The formation energy of 15 crystals that contain barium is calculated one candidate after another with PBEsol in VASP, until one is within 0.10 eV/atom of -0.94 eV/atom.

For each candidate, the mean nearest-neighbour distance is already known from earlier calculations and is shown in the table.

```
candidate            mean nearest-neighbour distance (Å)
Ba2TiRuO6 (P4/mmm)                                 2.145
BaPdS3 (P6_3/mmc)                                  2.561
BaMnTeS (Pmm2)                                     2.656
BaCaCd2O4 (P4/mmm)                                 2.311
BaTa2Bi2O9 (I4/mmm)                                2.114
BaSrNb2O6 (Fm-3m)                                  2.190
Ba2Si3Ge (Imm2)                                    2.682
Ba2HfRuO6 (Fm-3m)                                  2.174
BaZrAl2O6 (P2_1/m)                                 1.871
BaPtPb (P2_13)                                     2.877
Ba2Sr2Mg2P3Cl3 (Cm)                                2.709
BaSc2ZrO6 (I-42m)                                  2.140
BaCaAu2Si2 (Pmm2)                                  2.728
BaSrIr2O6 (P4/mmm)                                 2.149
BaNi2As2 (C2/m)                                    2.528
```

Earlier results for crystals that contain barium show that those with a larger mean nearest-neighbour distance mostly have a higher formation energy. This was used to guide the choice.

The search begins with BaCaAu2Si2, which gives -0.60 eV/atom. The result is too high, so a crystal with a smaller mean nearest-neighbour distance is chosen next: BaMnTeS, with 2.656 Å. It gives -1.03 eV/atom. Since the result agrees with -0.94 eV/atom, this crystal is the one that was looked for.